Which of the crystals of space group C222 has the minimum direct gap we want

Finding which of the 8 crystals of space group C222 has a minimum direct gap of 2.98 eV, within 0.10 eV, meant calculating the candidates one after the other, which I did with PBE in CP2K 2026.2. I should add that the structures used here had already been relaxed with r2SCAN. The table below lists the mean atomic mass of each candidate, which was already known.

| candidate | mean atomic mass (u) |
|---|---|
| Si2GeO6 | 24.98 |
| Ti2GeO6 | 29.37 |
| ZrHfSi2O8 | 37.82 |
| Hf2GeO6 | 58.40 |
| HfSi2O6 | 36.74 |
| Ge2SnO6 | 40.00 |
| TiSi2O6 | 22.23 |
| Si2CO6 | 18.24 |

In earlier results for crystals of space group C222, the ones with a higher mean atomic mass mostly have a smaller minimum direct gap, so I picked candidates with that in mind.

1. I started with Si2GeO6, whose minimum direct gap came out at 4.84 eV.
2. This was too high, which called for a higher mean atomic mass. I chose Ge2SnO6 at 40.00 u, and the result was 2.68 eV.
3. A straight line through the last two results puts the target at a mean atomic mass of about 37.91 u. Of the crystals left, ZrHfSi2O8 comes nearest, at 37.82 u, and it gave 3.66 eV.

The short answer is that we did not find it. Everything we have computed points to a mean atomic mass between 37.82 u and 40.00 u, and the rule guiding the search says the same, yet no remaining candidate sits in that interval. Across all three runs, the result that came closest was that of Ge2SnO6, with 2.68 eV.